One by one, 12 crystals that contain gallium can be calculated with SevenNet-0 in SevenNet. The question is which of them has a Debye temperature of 270.7 K, within 20.0 K. The mean atomic mass of every candidate is already known and listed below.

```
candidate                   mean atomic mass (u)
LuGaO3 (Cm)                                   59
Ga3InSb4 (Pm-3m)                             101
Y3GaO6 (R3)                                   43
GaAlN2 (P3m1)                                 31
Ga4SbAsP2 (P-42m)                             67
GaIn2As2P (I-4m2)                             80
Al3GaIn2P6 (P31m)                             47
Ga2InP3 (I-4m2)                               58
GaInBi2O6 (P-6m2)                             70
Ga3AlN4 (Pm-3m)                               37
GaIn2As3 (P3m1)                               87
CsGaCl3 (cubic perovskite)                    62
```

Among crystals that contain gallium, a higher mean atomic mass has mostly gone with a lower Debye temperature in earlier results, and the search uses this to pick candidates. For Al3GaIn2P6, the first candidate, the result is 358.8 K. Since the result is too high, the search turns to Ga2InP3, whose mean atomic mass is higher at 58 u. Its result is 305.3 K. A straight-line estimate from the last two runs calls for a mean atomic mass of around 65 u. Next comes Ga4SbAsP2, the nearest remaining candidate at 67 u, which gives 269.6 K. This is the crystal the search was looking for, found after three runs.